The question is which of 13 crystals that contain molybdenum has a Debye temperature of 458.5 K, within 8.0 K. We calculate the Debye temperature one candidate at a time with MACE-MPA-0 in MACE.

Each candidate's mean atomic mass is known beforehand and is listed here.

```
candidate     structure  mean atomic mass (u)
ZrHfMoN3           I4mm                  67.9
CrAlMoC          P6_3mc                  46.7
Zr2WMoSi8          C222                  57.2
Cr3MoSi4             R3                  45.5
W4MoC5               Cm                  89.1
Zr3MoN4           P-6m2                  53.2
Al3Ru4Mo         I4/mmm                  72.6
NbMo2         CdI2 type                  94.9
NbAl6Mo            Cmmm                  43.8
HfMoCN              R3m                  75.1
TaPt2Mo            Pmm2                 166.8
Ta2Co11NiMo2       Amm2                  78.8
WMoC             Pna2_1                  97.3
```

Earlier work on crystals that contain molybdenum gives a useful rule of thumb: higher mean atomic mass, mostly lower Debye temperature. That is what steers the next pick. The first candidate is Zr2WMoSi8, and its Debye temperature comes out at 545.9 K. Since the value is too high, we try W4MoC5, which has a higher mean atomic mass of 89.1 u. Result: 613.2 K. The result for W4MoC5 goes the opposite way from what the rule of thumb suggests. Clearly more than mean atomic mass is at play here. We keep going. Since the value is too high, we try TaPt2Mo, which has a higher mean atomic mass of 166.8 u. Result: 313.1 K. Below target, so on to WMoC, where the mean atomic mass is lower (97.3 u). It gives 453.4 K. That matches the target of 458.5 K, and the search ends with this crystal.